# Search over share of K replaced by Rb for a target entropy at 298 K of KF (rock salt)

Runs with PBEsol in VASP were carried out on KF (rock salt) to find the share of K replaced by Rb that gives an entropy at 298 K of 35.6 J/(K·mol of atoms), within 0.3 J/(K·mol of atoms). Only the settings 0, 25, 50, 75 and 100 % are available for the runs.

A first run was made at 50 %, giving 37.5 J/(K·mol of atoms). As the value is too high and the direction could not yet be judged, a second run was carried out at 0 %. A value of 33.3 J/(K·mol of atoms) was obtained.

The linear estimate based on the last two runs is about 27 %. Since 25 % is the nearest available setting, it was chosen, giving 35.6 J/(K·mol of atoms). The tolerance is met, so the search is ended here.